Goal: find the pressure at which Cd3Te2Se (Imm2) has a lattice parameter b of 12.918 Å, within 0.030 Å. We use PBEsol calculations in GPAW 26.7.0. The data set covers 0, 2, 4 and 8 GPa and no other settings.

We start at 0 GPa. This gives 13.453 Å.

The last value was too high. It is known that pressure usually shortens the lattice parameters. The next run therefore uses 2 GPa, and the result is 13.279 Å.

A linear estimate from the last two runs gives about 6.1 GPa. We run at the nearest setting, 8 GPa, and get 12.912 Å.

This is within the tolerance. The search ends here.

The following table gives every run in order.

```
pressure (GPa),b (Å)
0,13.453
2,13.279
8,12.912
```